We have 14 crystals that contain scandium and want the one whose formation energy is −2.085 eV/atom, within 0.080 eV/atom. Each candidate gets its own r2SCAN calculation in VASP, one after another. Each candidate's mean nearest-neighbour distance is already known from earlier calculations, and the table below lists them:

```
candidate,structure,mean nearest-neighbour distance (Å)
ScAsO4,Cmmm,1.869
Sc4GaIn2N7,I4mm,2.191
MgSc2Se4,spinel,2.606
Sc3AlGa4As8,Pm,2.489
Y2ScGaN4,Cm,2.180
Sc2ZnGeO6,P4/mmm,1.970
ScSbO3,R-3,2.058
Y3Sc2AlN6,Cm,2.217
Sc2Ga2InN5,Immm,2.168
ScWO4,Cmmm,1.977
ScGaO3,Pnma,1.987
Sc3InN4,Pm-3m,2.277
YSc2In2N5,R-3m,2.307
Sc5InN6,P-6m2,2.153
```

Earlier results for crystals that contain scandium show that a larger mean nearest-neighbour distance mostly goes with a higher formation energy, and we use that to pick the next candidate. Beginning with Sc2Ga2InN5, we get a formation energy of −0.883 eV/atom. The value lies above the target. A crystal with a smaller mean nearest-neighbour distance should help, so ScAsO4 (1.869 Å) is next, giving −2.362 eV/atom. The linear estimate from the last two results is a mean nearest-neighbour distance of about 1.925 Å. Of those left, Sc2ZnGeO6 is nearest, with 1.970 Å, and it comes out at −2.134 eV/atom. So this is the crystal we were looking for.